## Search among films that contain oxygen for a target electron affinity

The question is which of 9 films that contain oxygen has an electron affinity of 3.74 eV, within 0.20 eV. The electron affinity is calculated with PBE+D3 in CP2K, one candidate at a time. The following table gives the mean nearest-neighbour distance of the candidates. These values come from earlier calculations.

```
candidate      crystal structure                    film  mean nearest-neighbour distance (Å)
SiGeO4(010)                   Pc                  15.3 Å                                1.654
MgZnO2(110)                    –  8 Å, Zn at the surface                                2.120
BAsO4(100)                   I-4                   9.0 Å                                1.522
GeSnO4(010)                 Cmmm                  10.0 Å                                1.960
Al2O3(100)                  C2/m                  17.4 Å                                1.794
AlNO4(001)                  P2_1                   7.9 Å                                1.401
LaLuO3(11-20)               P3m1                   7.5 Å                                2.191
MgCdO2(001)                    –  8 Å, Cd at the surface                                2.094
MgO(001)                       –  8 Å, Mg at the surface                                2.081
```

Earlier results for films that contain oxygen show a trend. Those with a larger mean nearest-neighbour distance mostly have a smaller electron affinity. This guides the choice of candidates.

The search starts with BAsO4(100). The calculated electron affinity is 5.56 eV. Too high. The next pick is SiGeO4(010), whose mean nearest-neighbour distance is larger, at 1.654 Å. It gives 5.23 eV. Linear estimate: mean nearest-neighbour distance of about 2.250 Å. Nearest remaining candidate: LaLuO3(11-20), at 2.191 Å. Result: 1.28 eV. The last two results define a straight line. It reaches the target near a mean nearest-neighbour distance of 1.857 Å. Al2O3(100) is the nearest candidate left, at 1.794 Å. It gives 2.44 eV. Outcome: no crystal found. Range expected for the mean nearest-neighbour distance: 1.654 Å to 1.794 Å. This range follows from the results so far and the search rule. No untried candidate lies within it. Closest result: 2.44 eV, obtained for Al2O3(100). Runs made in total: four runs.